At which biaxial strain in the (0001) plane does the density of states near the Fermi level of NiCu3Pt2 (P-3m1) reach 0.79 states/eV per atom, within 0.01 states/eV per atom? Calculations with PBE in FLEUR MaX-R8.1 answer the question. Calculations are available only at -2, -1, 0, +1 and +2 %.

At 0 %, the first calculation gives 0.82 states/eV per atom.
That is too high. To find out which way the value moves, a second run is made at -2 %, and it gives 0.75 states/eV per atom.
On a straight line through the last two runs, the target falls at roughly -0.9 %. The next run is therefore at -1 %, which gives 0.79 states/eV per atom.
The target is reached within the tolerance, and the search finishes here.

For reference, the runs are summarized below in the order in which they were performed.

\begin{tabular}{lr}
\hline
strain (\%) & DOS within 0.2 eV of the Fermi level (states/eV per atom) \\
\hline
0 & 0.82 \\
-2 & 0.75 \\
-1 & 0.79 \\
\hline
\end{tabular}